Finding the biaxial strain in the (001) plane that gives LuAl3 (Cu3Au type) a chosen volume per atom

We want to find the biaxial strain in the (001) plane at which LuAl3 (Cu3Au type) has a volume per atom of 18.960 Å³, with a tolerance of 0.040 Å³. To do this, we run PBE calculations in Quantum ESPRESSO at several settings. Only a fixed set of settings is available for the runs, namely -1, 0, +1 and +2 %.

At 0 %, the starting point, the calculation yields 18.431 Å³.

The result so far is too low. Since stretching a crystal usually gives it more volume, the next setting should lie on the side that corrects this, so we ran +2 %, which gave 18.982 Å³.

That is close enough to the target of 18.960 Å³, and no further runs were needed. In total the search took two runs.

For exactly 18.960 Å³, interpolation between the runs points to roughly +1.92 %.